Target for this search: a mean nearest-neighbour distance of 1.8322 Å for SnSiO4 (Cmmm), within 0.0040 Å, set by choosing the biaxial strain in the (010) plane. The runs are done with revTPSS in VASP. For now, the runs are limited to the settings -1.2, 0, +1.2 and +2.4 %.

Starting at 0 %, the calculation gives 1.8442 Å.

At present the value is too high. Physics tells us that stretching a crystal usually moves its atoms apart, so -1.2 % comes next. Its result is 1.8254 Å.

Neither -1.2 % nor 0 % is close enough, although these neighbouring settings give results on either side of 1.8322 Å. Of the two, -1.2 % is closer, at 1.8254 Å. A linear estimate between them reaches the target at roughly -0.8 %.